The minimum direct gap of AlGaInP3 (P3m1) as a function of strain along [0001] under uniaxial stress

The aim is to find, by calculation with PBEsol in Quantum ESPRESSO 7.5, the strain along [0001] under uniaxial stress for which the minimum direct gap of AlGaInP3 (P3m1) equals 1.04 eV within 0.01 eV. Calculations are available at 0, +0.8, +1.6 and +2.4 % and at no other settings.

At +0.8 %, the starting point, the result is 1.06 eV. With only one value, and that one above the target, the direction of the next step is not yet known. A run at 0 % is therefore added, giving 1.08 eV.

Fitting a straight line to the last two runs gives an estimate of about +1.60 % for the target. With +1.6 % as the nearest available setting, the result is 1.04 eV. That is close enough to the target of 1.04 eV, so no further run is needed.